The task is to find the biaxial strain in the (001) plane that gives SiC (zinc blende) a mean nearest-neighbour distance of 1.8890 Å, to within 0.0020 Å. The mean nearest-neighbour distance is calculated with MS2 in GPAW 26.7.0. Only the settings -2, -1, 0, +1 and +2 % can be computed.

We begin at +1 %. The result is 1.8972 Å.

The current value is too high. Since stretching a crystal usually moves its atoms apart, the setting should move accordingly. The next run uses 0 %. Its value is 1.8888 Å.

This meets the target of 1.8890 Å. The setting is 0 %, with a value of 1.8888 Å, found after two runs.